To find the crystal among 12 crystals that contain phosphorus whose formation energy is -0.212 eV/atom, within 0.040 eV/atom, the candidates were calculated one by one with VASP 6.6.1 at the PBEsol level. From earlier calculations, the volume per atom is available for every candidate, as shown in the following table.

```
candidate    structure  volume per atom (Å³)
SbAs4P3            R3m                20.798
AlIn4As2P3         R3m                25.416
AlPO4           P3_121                13.200
Ta3NbV2AsP5         Cm                14.951
K2Zr2Au2PN3       Fmm2                23.803
P2Se5             Fdd2                28.164
AlSb2P3           P3m1                26.777
AlB3AsP3          P3m1                14.041
AlIn4P5          I-4m2                24.306
In2SbP             R3m                29.859
GaIn4Sb3AsP         Cm                30.076
Li2Mg2PN           R3m                13.842
```

Since earlier results for crystals that contain phosphorus show that a larger volume per atom generally comes with a higher formation energy, this was used as a guide in the search.

1. Starting with P2Se5, the formation energy comes out as 0.129 eV/atom.
2. This is too high, so the next candidate should have a smaller volume per atom: AlIn4As2P3, with a volume per atom of 25.416 Å³, which gives -0.236 eV/atom.

This value is sufficiently close to the target, so this crystal is the one the search was aiming for.